### Setting the shear strain between [110] and [001] to reach a wanted minimum direct gap for Cs2SnPbCl6 (P4/mmm)

We want the shear strain between [110] and [001] that brings the minimum direct gap of Cs2SnPbCl6 (P4/mmm) to 1.01 eV, with a tolerance of 0.01 eV. To find it, we run calculations with PBEsol in VASP at several settings. The available settings are limited to 0, +1.8, +3.6 and +5.4 %.

Our first try is at 0 %, and it comes out at 1.06 eV.

We began at one end of the range and got a value above the target. The search can only continue in one direction now. Trying +3.6 % gives 1.01 eV. We are within the tolerance now, and the search stops.